**Finding the share of Sn replaced by Sr that gives SnTe (rock salt) a target mean nearest-neighbour distance**

Target: a mean nearest-neighbour distance of 3.336 Å for SnTe (rock salt), within 0.007 Å. The setting varied is share of Sn replaced by Sr, and each run is carried out with r2SCAN in VASP. No intermediate settings are available, as runs are limited to 0, 25, 50, 75 and 100 %.

At 100 %, the initial run yields 3.355 Å. The first run used a setting at the end of the available range, and its result was too high. Only settings on one side therefore remain, and the next to try is 75 %, which gives 3.321 Å. The workflow reports no suitable setting. The target, 3.336 Å, falls between the results of the adjacent settings 75 % and 100 %, and neither is within the tolerance. 75 % is the closer, giving 3.321 Å. A linear estimate puts the crossing at about 86 %.